A worked example: biaxial strain in the (001) plane and the strain normal to the plane of SiGeO4 (Cc)

Our question: at what biaxial strain in the (001) plane does the strain normal to the plane of SiGeO4 (Cc) reach -0.27 %, within 0.06 %? We answer it with revPBE calculations in SIESTA. The answer must come from the settings we can actually run. Those are -1.6, -0.8, +0.8 and +1.6 %, and only those.

Our starting point is -1.6 %. There the value is 0.58 %. Physics tells us that a crystal that is stretched in a plane usually gets thinner across it. The value is too high, so we step to -0.8 %. The result is 0.30 %.

Fit a straight line to the last two points. The target falls at roughly +0.83 %. So we run at +0.8 %, the nearest setting. We get -0.28 %. This is within the tolerance, and the search ends. In total we made three runs.